# Searching among crystals that contain sulfur for a given band gap

The task is to find which of 15 crystals that contain sulfur has a band gap of 2.493 eV, within 0.100 eV. The band gap is calculated with HSE06@PBE in GPAW, one candidate at a time. All crystal structures were first relaxed with a different method, namely PBEsol, and then used in these calculations.

What we know in advance is the mean atomic mass of each candidate, shown in the table below.

```json
[
  {"candidate": "ZnCd5SeS5", "structure": "P3m1", "mean atomic mass (u)": 72.2},
  {"candidate": "In4Se5S", "structure": "P1", "mean atomic mass (u)": 88.6},
  {"candidate": "Ge4Te2SeS", "structure": "Cm", "mean atomic mass (u)": 82.1},
  {"candidate": "ZnS", "structure": "P6_3mc", "mean atomic mass (u)": 48.7},
  {"candidate": "MgZnSeS", "structure": "R3m", "mean atomic mass (u)": 50.2},
  {"candidate": "Cd2SeSO6", "structure": "Pm", "mean atomic mass (u)": 43.2},
  {"candidate": "Cd6Te2SeS3", "structure": "Pmm2", "mean atomic mass (u)": 92.1},
  {"candidate": "Y3AgTeSeS3", "structure": "P-6", "mean atomic mass (u)": 75.3},
  {"candidate": "Zn2SeS", "structure": "I-42m", "mean atomic mass (u)": 60.4},
  {"candidate": "ZnCd2S3", "structure": "Imm2", "mean atomic mass (u)": 64.4},
  {"candidate": "Li2S", "structure": "Pnma", "mean atomic mass (u)": 15.3},
  {"candidate": "LiNbS3", "structure": "R3c", "mean atomic mass (u)": 39.2},
  {"candidate": "AlGaS3", "structure": "R-3", "mean atomic mass (u)": 38.6},
  {"candidate": "Na2Cd3Se2S2", "structure": "Cmm2", "mean atomic mass (u)": 67.3},
  {"candidate": "Li6InAuS4", "structure": "R-3", "mean atomic mass (u)": 40.1}
]
```

The choice is guided by what earlier results show for crystals that contain sulfur: a higher mean atomic mass usually comes with a smaller band gap.

The search starts with Li6InAuS4. Its band gap is 2.000 eV. The result lies below the target. We therefore turn to a crystal with a lower mean atomic mass, namely AlGaS3 (38.6 u), and obtain 2.558 eV. With this, the crystal that matches the target of 2.493 eV has been found.